In this section I look among 8 crystals of space group Pmn2_1 that contain chlorine for one whose lattice parameter a is 3.1121 Å, to within 0.0200 Å. Each candidate was calculated in turn with rev-vdW-DF2, using VASP.

For each candidate the mean atomic mass is already known. It is listed in the following table.

```
candidate	mean atomic mass (u)
Al2NCl	25.86
Ge2NCl	48.68
In2NCl	69.77
Ga2NCl	47.23
Ga2PCl	51.47
GeSnPCl	64.44
Tl2NCl	114.55
NbNCl	47.45
```

Earlier results for crystals of space group Pmn2_1 that contain chlorine show that those with a higher mean atomic mass mostly have a larger lattice parameter a. I use this to guide the choice of the next candidate. For Ga2PCl, the first candidate, I obtain 3.5885 Å. This is too high, so I turned to a crystal with a lower mean atomic mass: Al2NCl, whose mean atomic mass is 25.86 u. It gives 2.9603 Å. The result is below the target. Moving to a higher mean atomic mass, I took Ga2NCl, at 47.23 u, which gives 3.1017 Å. The search is over: this is the crystal that meets the target of 3.1121 Å.